## A search of crystals of space group P31m that contain nitrogen for a given density

Task: find which of 13 crystals of space group P31m that contain nitrogen has a density of 3.248 g/cm³, within 0.100 g/cm³. Density is calculated one candidate at a time with PBE in VASP.

Known mean atomic mass for all candidates is listed below.

```
candidate,mean atomic mass (u)
ScAl5N6,22
Al2GaB3P3N3,24
B6AsP2N3,20
Ga6P5N,49
B6As2PN3,24
Ga6AsN5,47
ScAl2Ga3N6,33
Al2GaIn3N6,46
TiWN,82
Al6As3P2N,39
AlGa2B3P3N3,28
B6Sb5N,57
AlGa2In3N6,50
```

The choice is guided by earlier results for crystals of space group P31m that contain nitrogen: where the mean atomic mass is higher, the density is mostly higher as well.

1. The first candidate is AlGa2In3N6, with a density of 6.017 g/cm³.
2. To bring the value down, AlGa2B3P3N3 (mean atomic mass 28 u, so lower) is tried: 3.885 g/cm³.
3. The result is above target. Next is ScAl5N6, with a lower mean atomic mass of 22 u, giving 3.258 g/cm³.

That meets the target within the tolerance. This crystal is the one sought, and the search ends here.